We searched 16 crystals of space group Cm for one with a longitudinal speed of sound of 3.164 km/s (within 0.100 km/s). Candidates were calculated one after another with PET-OMat-S in UPET.

The candidates and their already known mean atomic masses were as follows.

| candidate | mean atomic mass (u) |
|---|---|
| Zn5Te2Se2S | 77.2 |
| ZnCd4Te2Se2S | 96.0 |
| Al3Ga2InAs5P | 61.7 |
| AlGa6SbAs6 | 72.6 |
| Bi2Sb2Te3Se3 | 128.1 |
| AlIn5P2N4 | 59.9 |
| Ta2NbPO10 | 46.1 |
| In5BiSb4 | 127.0 |
| Nb2W2As3P5 | 77.8 |
| AlGaInSb3 | 96.1 |
| Si8SnC3 | 31.6 |
| Si5Ge7 | 54.1 |
| In4NiAg6Au | 113.5 |
| Ga4AsP3 | 55.8 |
| Si9Ge | 32.5 |
| Zr7HfS4 | 78.8 |

For crystals of space group Cm, earlier results indicated that the longitudinal speed of sound is mostly lower where the mean atomic mass is higher. The choice was guided by this.

We started with Al3Ga2InAs5P, which gave 5.144 km/s.

The value was above the target. We moved to a higher mean atomic mass and took AlGaInSb3 (96.1 u), which gave 3.840 km/s.

A linear estimate gave about 113.9 u for the mean atomic mass. The closest candidate left was In4NiAg6Au, with 113.5 u, and it came out at 3.188 km/s.

The result was within the tolerance, and the search ended with this crystal.